The question was what share of Ge replaced by Si brings the volume per atom of Zr3Ge3N8 (C2) to 12.672 Å³, give or take 0.090 Å³. I searched for the answer with PBE in VASP 6.6.1. The settings available to me are 0, 33.3, 66.7 and 100 %, and nothing in between.

At 0 %, the first result was 13.081 Å³. The value from my first run was too high, and that run had used the last setting available in that direction. That left one side only, so I tried 33.3 % and got 12.843 Å³. From a linear estimate based on the last two results, the target should lie near 57 %. I ran the closest available setting, 66.7 %, and got 12.413 Å³. I ended without a setting that works. 33.3 % and 66.7 % are adjacent settings whose results bracket 12.672 Å³, yet both miss the tolerance. 33.3 % comes closest at 12.843 Å³, and interpolating linearly puts the target near 47 %.